The question was which of 11 crystals that contain selenium had a maximum zone-centre phonon frequency without LO shift of 289 cm⁻¹, within 10 cm⁻¹. The maximum zone-centre phonon frequency without LO shift was calculated for one candidate at a time with PET-MAD-S 1.6 in UPET. The following table lists the mean nearest-neighbour distance of every candidate, as obtained in earlier calculations.

```
candidate    structure  mean nearest-neighbour distance (Å)
MgCd3SeS3           Pm                                 2.52
CdPb2Te2Se        P3m1                                 2.91
Cd2HgSeS2         P3m1                                 2.58
Cu3SeC            Amm2                                 2.11
Cd3TeSeS          P3m1                                 2.63
ZnPtSe2           C2/m                                 2.41
GeSb2Te2Se2       Imm2                                 2.70
BeCdSeS           Pmm2                                 2.29
Zn2Hg2SeS3        P3m1                                 2.44
Mg3ZnSe4          R-3m                                 2.71
AgBiSe2           R-3m                                 2.90
```

Earlier results for crystals that contain selenium showed that those with a larger mean nearest-neighbour distance mostly had a lower maximum zone-centre phonon frequency without LO shift, and this guided the choice of candidates.

1. First, Zn2Hg2SeS3 was taken, giving a maximum zone-centre phonon frequency without LO shift of 315 cm⁻¹.
2. A candidate with a larger mean nearest-neighbour distance was needed because the result was too high. MgCd3SeS3, with 2.52 Å, gave 323 cm⁻¹.
3. MgCd3SeS3 went against the expected trend, moving away from the target, which showed that more than the mean nearest-neighbour distance mattered. Since the value exceeded the target, the next candidate was Cd2HgSeS2, with a larger mean nearest-neighbour distance of 2.58 Å. Its result was 286 cm⁻¹.

This was the crystal sought, and the search ended after three runs.